This memo describes a search for the share of Se replaced by Te at which SnPbSeS (R3m) has a lattice parameter a of 7.3262 Å, with a tolerance of 0.0100 Å. The calculations use PBEsol in VASP 6.6.1. Only the following settings can be evaluated: 0, 33.3, 66.7 and 100 %.

At 66.7 %, the initial run gives 7.4057 Å. Since the result exceeds the target and the direction is not yet known, a further run is made at 33.3 %, giving 7.3230 Å. This is within the tolerance of the target, and the search ends. Interpolated between the runs, the setting for exactly 7.3262 Å is about 34.6 %.